This section determines, by calculation with r2SCAN in the unnamed code, the pressure that gives GaP (zinc blende) a shortest interatomic distance of 2.240 Å to within 0.007 Å. At settings other than -2, -1, 0, 0.9, 2.1, 4.5, 9, 15, 22.5 and 30 GPa, no runs could be done.

The calculation at 30 GPa serves as a starting point and gives 2.197 Å. It is known that pressure usually brings the atoms closer together. With the current value too low, the search therefore moves to 4.5 GPa, where the result is 2.324 Å. A straight line fitted through the two latest points meets the target near 21.37 GPa. The closest setting available, 22.5 GPa, yields 2.226 Å. The target falls between the values obtained at 4.5 GPa and at 22.5 GPa. At 15 GPa, an intermediate setting, the result is 2.261 Å. No available setting meets the tolerance. The target of 2.240 Å lies between the results for the neighbouring settings 15 GPa and 22.5 GPa, of which 22.5 GPa comes closer, at 2.226 Å. A straight line through the two results reaches the target near 19.50 GPa.